### Searching among crystals of four elements for a wanted mean nearest-neighbour distance

Which of 11 crystals of four elements has a mean nearest-neighbour distance of 2.50 Å, within 0.03 Å? We calculate the mean nearest-neighbour distance with PBEsol in VASP 6.6.1, one candidate at a time.

Each candidate's mean atomic mass is known in advance and appears in the table.

| candidate | structure | mean atomic mass (u) |
|---|---|---|
| AlGaB4N6 | Pm | 18.67 |
| Ta4Co4NiRu | P4/mmm | 111.93 |
| Zn2Al3InO8 | R-3m | 32.47 |
| Ca2ScTaO6 | P4/mmm | 40.21 |
| KTi2BiO6 | I-42m | 43.98 |
| EuIn2SiGe | P4mm | 96.46 |
| Sr3Si6N2O12 | P-3 | 28.32 |
| In4B4Bi5As3 | Pmm2 | 110.76 |
| Ni3PtSiSn | P3m1 | 86.33 |
| Hf2WSiO8 | I-4m2 | 58.07 |
| AlGa4P4N | R3m | 44.38 |

For crystals of four elements, earlier results suggest that a higher mean atomic mass usually goes with a larger mean nearest-neighbour distance. This helps us decide which candidate to try. First up is AlGaB4N6, for which we obtain 1.59 Å. To bring the value up toward the target, we try EuIn2SiGe, with a higher mean atomic mass of 96.46 u. The result is 2.82 Å. From a linear estimate through the last two points, the target lay near a mean atomic mass of 76.22 u. The nearest candidate left was Ni3PtSiSn, with 86.33 u. Its result was 2.42 Å. The search is now finished, and it has not found the crystal we were after. From the rule behind the search and the values computed so far, the mean atomic mass should fall between 86.33 u and 96.46 u. Checking the remaining candidates shows that none of them is in this range. The nearest result came from Ni3PtSiSn, at 2.42 Å.